Searching crystals of four elements for a chosen minimum direct gap

Among 11 crystals of four elements, we look for one with a minimum direct gap of 8.502 eV, within 0.200 eV. The minimum direct gap is calculated with QSGW using VASP, for one candidate after another. The crystal structures were relaxed beforehand with r2SCAN, a different method from the one used for these values.

The following table lists the candidates together with their mean atomic mass, which is already known.

```
candidate,structure,mean atomic mass (u)
Sc2ZrPbO6,R32,48.43
AlInSbAs,P3m1,84.62
AlInAsP,P3m1,61.92
Ca2TaAlO6,Fm-3m,38.41
La2AlInO6,R-3,51.56
Ba2TaAlO6,Fm-3m,57.86
BaYSe2F,P4/mmm,80.64
Sr2TaAlO6,Fm-3m,47.92
ZrAl2PbO6,R32,44.84
La2AlGaO6,R-3,47.05
Zr2SiGeO8,I-4m2,34.26
```

For crystals of four elements, a higher mean atomic mass has mostly gone together with a smaller minimum direct gap in earlier results. We use this to decide which candidate to try.

First we calculate AlInSbAs and obtain 0.937 eV.

That is too low, so the next candidate should have a lower mean atomic mass: Zr2SiGeO8, at 34.26 u. It gives 8.498 eV.

This matches the target within the tolerance, so this crystal is the one we were looking for.